Which biaxial strain in the (001) plane gives ZrHfNb2O8 (Pmm2) an in-plane stress of 2.7 GPa? The tolerance is 0.6 GPa. Runs with PBEsol in VASP 6.6.1 settle this. Runs are available only at the following settings: -1, -0.5, +0.5 and +1 %.

At +1 % the result is 5.7 GPa. The value so far is too high. It is known that more stretching needs more tensile stress. The next setting is chosen on the side this points to. That setting is -0.5 %. It gives -2.8 GPa. Drawing a straight line through the last two results gives about +0.47 %. The closest setting available is +0.5 %. It yields 2.9 GPa. The tolerance is met. The search is complete after three runs.